For WPF (P-6m2), we look for the pressure at which the lattice parameter c equals 12.1908 Å within 0.0200 Å. Each run uses LDA in SIESTA 5.4.2. Our calculations admit no settings other than 0, 1, 2 and 3 GPa.

A first calculation at 0 GPa returns 12.5499 Å.

The value so far is too high. Since pressure usually shortens the lattice parameters, the next run moves to 1 GPa, which gives 12.4330 Å.

A straight line through the last two runs reaches the target at about 3.1 GPa. The nearest available setting is 3 GPa, and it gives 12.2019 Å.

This meets the target 12.1908 Å within the tolerance and ends the search after three runs.